We want to find the strain along [001] under uniaxial stress at which LaScTa2O8 (Cm) has a volume per atom of 13.38 Å³, give or take 0.01 Å³. To get there, we run PBEsol in VASP 6.6.1. The runs are limited to -1.5, -0.75, 0, +0.75 and +1.5 %, with nothing in between.

Our first run is at +0.75 %, and it comes out at 13.34 Å³.

So far the result is too low. The physics helps here: stretching a crystal usually gives it more volume. Following that, we pick +1.5 %, which comes out at 13.40 Å³. Neither +0.75 % nor +1.5 % gets within the tolerance of the target, even though 13.38 Å³ falls between their results and there is no setting in between. Of the two, +1.5 % comes closest, at 13.40 Å³. Drawing a line between them, we'd expect to reach the target near +1.25 %.